Using VASP 6.6.1 and PBE, we search for the biaxial strain in the (001) plane at which CoNi2Cu (P4mm) reaches a volume per atom of 11.047 Å³ within 0.010 Å³. Calculations are available only at the following settings: -3, -2, -1 and 0 %.

A first calculation at 0 % returns 11.141 Å³. So far the result is too high. We know that stretching a crystal usually gives it more volume. Following that, the next run uses −1 % and yields 11.050 Å³. With this result inside the tolerance, the search ends after two runs.